My aim was to find a crystal among 12 crystals of space group Pm with a shear modulus of 19.57 GPa, allowing a deviation of 2.00 GPa. Each candidate was calculated separately with SevenNet-0 in SevenNet 0.13.0.

I started from earlier calculations of the volume per atom, which I collected for all candidates in this table:

| candidate | volume per atom (Å³) |
|---|---|
| Hf2TiVSi4 | 15.799 |
| Zn2CdCuO4 | 13.295 |
| NiIr3Si4 | 13.867 |
| Pt4Si3Ge3 | 17.327 |
| Ni3Pd2Ir3Si4 | 13.194 |
| ZrHfTa2O8 | 11.595 |
| Si3Ge2SnN8 | 12.297 |
| Lu3InO6 | 14.119 |
| Nb3Al5Co4 | 14.161 |
| Mn3CoB4 | 8.120 |
| Ba2Ca2Li3MgZn4 | 26.377 |
| Ni6Pt2Si7Ge | 13.173 |

My choice was guided by a trend in earlier results for crystals of space group Pm: those with a larger volume per atom mostly have a lower shear modulus.

My first calculation was for Ni6Pt2Si7Ge, with a result of 37.08 GPa. The value was too high. I therefore picked Pt4Si3Ge3, with a larger volume per atom of 17.327 Å³, and got 18.53 GPa. This crystal matches the target of 19.57 GPa within the tolerance, which ended my search.